Among 9 crystals that contain sulfur, one with a density of 4.5 g/cm³, within 0.1 g/cm³, was sought. Candidates were calculated one after another with PBE, using the unnamed code.

Each candidate's mean atomic mass had been known before the search and is given here.

| candidate | structure | mean atomic mass (u) |
|---|---|---|
| PbTeS4 | Amm2 | 77.17 |
| Cd3S5 | P-3m1 | 62.19 |
| Ta2S3 | Pm-3m | 91.62 |
| HgS2 | C2/m | 88.24 |
| Zn2S | P-62m | 54.27 |
| ScGa5S | P222 | 60.80 |
| Be2S | P6/mmm | 16.69 |
| InBS3 | R-3c | 44.36 |
| Mg5ZnS6 | P4/mmm | 31.61 |

The choice of candidates followed earlier results for crystals that contain sulfur, in which a higher mean atomic mass mostly came with a higher density.

For the first candidate, Mg5ZnS6, the result was 3.0 g/cm³.

Since the value fell short of the target, the next candidate was ScGa5S, with a higher mean atomic mass of 60.80 u. Its result was 4.8 g/cm³.

A linear estimate from the last two results placed the target near a mean atomic mass of 55.94 u. The closest candidate left was Zn2S, with 54.27 u, which gave 5.1 g/cm³.

Zn2S went against the expected trend, moving away from the target, which showed that more than the mean atomic mass mattered. To bring the value down, InBS3 was calculated next, its mean atomic mass being 44.36 u and thus lower. The result was 4.5 g/cm³.

InBS3 met the target with 4.5 g/cm³, after four runs.